Which of 12 crystals that contain carbon has a density of 3.0 g/cm³, within 0.3 g/cm³? We calculate the density for one candidate at a time. Each run uses LDA in SIESTA.

The mean atomic mass is already known for each candidate. The table lists it.

```
candidate          mean atomic mass (u)
ZrTiCN (R3m)                      41.28
VSbC2 (R3m)                       49.18
TaNbC2 (R-3m)                     74.47
TaV3C4 (P-6m2)                    47.73
LiAlC2O6 (R-3)                    15.39
Ta3NbC4 (Pmm2)                    85.47
TaW2CN2 (Amm2)                    98.11
NbSiC2 (P6_3mc)                   36.25
Ti2C (R-3m)                       35.91
Sn2CO2 (I-4m2)                    56.29
Si4GeSnC4 (Imm2)                  35.17
MoC (zinc blende)                 53.98
```

The choice is guided by earlier results for crystals that contain carbon. In those, the mean atomic mass and the density mostly increase together. A higher mean atomic mass therefore points to a higher density.

1. We start with VSbC2. The result is 5.1 g/cm³.
2. We are above the target. Next is NbSiC2, with a lower mean atomic mass of 36.25 u. Its result is 5.0 g/cm³.
3. Too high. We move to a lower mean atomic mass and choose LiAlC2O6 (15.39 u). The result is 3.1 g/cm³.

The tolerance is met. We have found the crystal we were looking for.